This section records a search for the shear strain between [010] and [001] at which the mean nearest-neighbour distance of TaNb5As3P3 (Cm) equals 2.5484 Å to within 0.0020 Å. All runs used r2SCAN in VASP 6.6.1. Only the settings 0, +1.2, +2.4 and +3.6 % are open to calculation here.

My first run was at 0 %, and the result is 2.5607 Å. My first run used a setting at one end of the range, and its value came out too high. That leaves only the settings on one side, so I ran +2.4 % next. It gives 2.5425 Å. Drawing a straight line through the last two points puts the target at about +1.6 %. At +1.2 %, the closest available setting, the result is 2.5529 Å. No available setting meets the target. The results for the neighbouring settings +1.2 % and +2.4 % enclose 2.5484 Å, yet both fall outside the tolerance. I list +1.2 % as the closest, with 2.5529 Å, and linear interpolation between the two gives about +1.7 %.